Which of 8 crystals that contain arsenic comes to a Young's modulus of 163 GPa, within 5 GPa, is found by calculating the candidates one after another with PET-OMAD-S in UPET.

The table below gives the mean nearest-neighbour distance for each candidate, taken from earlier calculations.

| candidate | structure | mean nearest-neighbour distance (Å) |
|---|---|---|
| AlGaIn2As4 | P3m1 | 2.505 |
| In2BiAs | I-42d | 2.715 |
| Ta6AsP5 | P-62m | 2.512 |
| Al2Ga4AsP2N3 | C2 | 2.067 |
| B4Sb3As | P-43m | 2.169 |
| AlIn5Sb4As2 | Pm | 2.668 |
| NiAsS | P2_13 | 2.310 |
| Al2GaAs2P | Cm | 2.395 |

Among crystals that contain arsenic, a larger mean nearest-neighbour distance has mostly gone together with a lower Young's modulus in earlier results, and the search makes use of this.

The first candidate is AlIn5Sb4As2, whose Young's modulus comes out at 57 GPa. Since the value falls short, the search moves to Al2GaAs2P, whose mean nearest-neighbour distance of 2.395 Å is smaller. It gives 96 GPa. The last result lies below the target, which calls for a smaller mean nearest-neighbour distance. The candidate B4Sb3As, at 2.169 Å, yields 181 GPa. The last result lies above the target, which calls for a larger mean nearest-neighbour distance. The candidate NiAsS, at 2.310 Å, yields 165 GPa. The target of 163 GPa has now been reached closely enough, and this crystal ends the search after four runs.